At which pressure does the volume per atom of InAuO (Cmme) reach 20.695 Å³, within 0.100 Å³? Calculations with PBE in the unnamed plane-wave code answer this. The choice is limited to 0, 1.5, 3 and 6 GPa, since runs are possible only there.

A first run at 0 GPa yields 21.590 Å³. So far the result is too high, and pressure lowers the volume per atom. The search therefore continues with 3 GPa, giving 19.945 Å³. A linear estimate from the last two runs puts the target near 1.6 GPa. The closest available setting is 1.5 GPa, which gives 20.753 Å³. This meets the target of 20.695 Å³ within the tolerance after three runs.